For BeSO4 (I-4), we need the biaxial strain in the (001) plane at which its minimum direct gap comes to 7.37 eV within 0.01 eV. We find it with PBE runs in GPAW 26.7.0. Structural relaxation was done separately, with PBEsol. Only the settings -2, -1, 0, +1 and +2 % are available for runs.

A first run at +2 % returns 7.16 eV. Since the opening run used a limiting setting and its value was too low, only one side is left to try. Running 0 % next gives 7.27 eV.

From a straight line through the two latest results, the target should lie near -1.8 %. The closest setting, -2 %, gives 7.37 eV. This lies within the tolerance of the target, so the search ends after three runs.